For PbO2 (Pa-3), the biaxial strain in the (001) plane giving a strain normal to the plane of 0.605 % within 0.100 % is searched for, using r2SCAN as implemented in VASP. The settings considered here are restricted to -1, -0.5, +0.5 and +1 %.

At −1 %, a value of 1.093 % is obtained. It is known that a crystal that is stretched in a plane usually gets thinner across it. With the current value too high, the calculation was therefore repeated at −0.5 %, which yielded 0.545 %.

With this value, the target of 0.605 % is met within the tolerance, so the search was ended after two runs. An exact value of 0.605 % would correspond, by interpolation between the runs, to roughly −0.555 %.